This search aims to find the thickness of a film with (10-10) faces at which AlAs (wurtzite) attains a band gap of 2.37 eV, to within 0.04 eV, using PBE calculations in GPAW 26.7.0. Because the runs could be performed only at 3.5, 7, 10.5 and 14 Å, the search for the wanted value is restricted to these settings.

We begin at 10.5 Å, which yields 1.56 eV. Since the value is too low and one point gives no direction, we try 7 Å next, which yields 1.62 eV. The last step went the right way but not far enough, so the next run is at 3.5 Å, further on. It gives 2.38 eV. This meets the target of 2.37 eV within the tolerance, and the search stops.